# Finding the biaxial strain in the (001) plane that gives Hg6Te3SeS2 (Cm) a target in-plane stress

The goal is an in-plane stress of 0.9 GPa, within 0.1 GPa, for Hg6Te3SeS2 (Cm), and the setting we vary is the biaxial strain in the (001) plane. All runs use MACE-MPA-0+D3(BJ) in MACE. Because runs can only be done at -2, -1, +1 and +2 %, the question has to be settled at one of these settings.

At +1 %, the first calculation yields 0.4 GPa.

Our current value is too low. Physics points the way here: more stretching needs more tensile stress. Following that, we moved to +2 % and obtained 0.8 GPa.

With that, the result sits within the tolerance of the target, and the search closes after two runs.